Tuning the volume per atom of KLaO2 (R-3m) by pressure

The aim was to find the pressure at which the volume per atom of KLaO2 (R-3m) came to 17.3 Å³, within 0.1 Å³. The runs used PET-MAD-S 1.6 in UPET. Only a fixed set of settings was available for the simulations: 0, 2.5, 5 and 7.5 GPa.

A first calculation at 0 GPa yielded 18.5 Å³. The value so far was too high. Since pressure lowers the volume per atom, the next run used 2.5 GPa, which gave 17.8 Å³. According to a linear estimate from the last two points, the target lay at about 4.3 GPa. The run at 5 GPa, the nearest setting, gave 17.3 Å³. This matched 17.3 Å³ closely enough, and the search was complete.

The table that follows records all the runs in the order they took place.

| pressure (GPa) | volume per atom (Å³) |
|---|---|
| 0 | 18.5 |
| 2.5 | 17.8 |
| 5 | 17.3 |